# Finding the share of In replaced by Al that gives InN (zinc blende) a target longitudinal speed of sound

For InN (zinc blende), I want the share of In replaced by Al that puts the longitudinal speed of sound at 6.164 km/s, within 0.200 km/s. The runs use PBE in VASP. My calculations cover 25, 50, 75 and 100 % and nothing else.

At 75 %, the first result is 8.271 km/s.

That is too high, and from one run I cannot tell which way to go, so I make a second run at 100 %. It gives 10.550 km/s.

Drawing a straight line through the last two results, I expect the target at about 52 %. At 50 %, the nearest setting, I get 6.953 km/s.

The last step helped but not enough, so I go on to 25 %, which gives 6.056 km/s.

With this, the search is done. The result is within the tolerance, and it took four runs.